# Matching a wanted transverse speed of sound across crystals of four elements

Which of 10 crystals of four elements has a transverse speed of sound of 2.03 km/s, within 0.09 km/s? We calculate the transverse speed of sound for one candidate at a time, with PBE in GPAW.

For each candidate, earlier calculations provide the volume per atom. We list these values below.

| candidate | structure | volume per atom (Å³) |
|---|---|---|
| Cs2ScInF6 | Fm-3m | 21.18 |
| Na2YTe2F | Cmmm | 28.86 |
| LaMgAlAu | F-43m | 23.27 |
| K2Si2Pb2O7 | P-3 | 17.21 |
| Ba2TiSnO6 | Fm-3m | 13.79 |
| TaNbAl2Fe4 | R-3m | 12.97 |
| SrMoGeO6 | P312 | 13.80 |
| Si5GeSnC5 | R3 | 12.95 |
| ZnHgTeS | R3m | 28.03 |
| HfTl2As2S6 | P-3 | 26.69 |

Earlier data on crystals of four elements show a trend. Those with a larger volume per atom mostly have a lower transverse speed of sound. We let this trend guide the search.

Candidate one is Cs2ScInF6. The calculation gives 1.57 km/s. This is too low. So we pick a crystal with a smaller volume per atom: K2Si2Pb2O7, with 17.21 Å³. It gives 2.09 km/s. This is the crystal we are looking for, so the search ends.